### Tuning the change in volume per atom of Ta6NbC7 (R-3m) by adjusting the pressure

The question is simple: for which pressure does the change in volume per atom of Ta6NbC7 (R-3m) come to −2.48 %, within a margin of 0.10 %? Calculations with PBEsol in VASP 6.6.1 supply the answer. The choice is limited, as the calculations can be carried out only at 3, 6, 9 and 12 GPa.

The opening run is made at 12 GPa and returns −3.23 %. The search began at an extreme setting, and the result came out too low. That leaves settings on one side only. Trying 6 GPa next gives −1.68 %. A straight line through the last two runs reaches the target at about 9.1 GPa. The nearest available setting is 9 GPa, which gives −2.47 %. That lies within the tolerance, and no further runs are needed.

The full sequence of calculations, as described above, is set out in the table below.

```
pressure (GPa)  change in volume (%)
12                             −3.23
6                              −1.68
9                              −2.47
```